### Matching a wanted minimum direct gap within a set of crystals that contain tellurium

The task is to find a crystal with a minimum direct gap of 4.193 eV, within 0.100 eV. There are 16 crystals that contain tellurium to choose from. We calculate them one by one with G0W0@HSE06 in VASP 6.6.1. The structures used here come from an earlier relaxation with r2SCAN.

Each candidate's mean atomic mass is known in advance. It is listed below.

| candidate | structure | mean atomic mass (u) |
|---|---|---|
| Ge3Te2Se | P-3m1 | 92.0 |
| ZnBeTeSe | Pmm2 | 70.2 |
| Pb3Te2Se | P-3m1 | 159.3 |
| ZnCd3Te4 | P3m1 | 114.1 |
| In2TeSe | Fmmm | 109.1 |
| TeSO6 | R-3 | 32.0 |
| InCu2BTe4 | I-4 | 95.4 |
| MgTe | wurtzite | 76.0 |
| WTeO6 | R-3 | 50.9 |
| Pb3Te2Se | I4/mmm | 159.3 |
| Al2TeSe4 | I4/m | 71.1 |
| Zn3CdTe2Se2 | P3m1 | 90.2 |
| AlGaIn2Te4 | I-42m | 104.6 |
| MgTe | zinc blende | 76.0 |
| MgTe | rock salt | 76.0 |
| MgTe | NiAs type | 76.0 |

The mean atomic mass helps us here. In earlier results for crystals that contain tellurium, crystals with a higher mean atomic mass mostly had a smaller minimum direct gap. The search begins with Pb3Te2Se (I4/mmm), which gives 0.860 eV. This is too low. So we pick a crystal with a lower mean atomic mass: MgTe (wurtzite), with 76.0 u. It gives 4.156 eV. With this crystal the search is complete.